The question is at which pressure the Fermi velocity of Rh (fcc) reaches 6.40 ×10⁵ m/s. A tolerance of 0.01 ×10⁵ m/s is allowed. Calculations with LDA in Elk answer it. Before these calculations, the structures had been relaxed with PBEsol. The available settings are 0, 3, 6 and 9 GPa. No others can be used.

We start at 9 GPa. The result is 6.48 ×10⁵ m/s.

An extreme setting was tried first. The value there is too high. Only one direction is left open. Setting 6 GPa is run next. It yields 6.40 ×10⁵ m/s. This is close enough. The search is complete after two runs.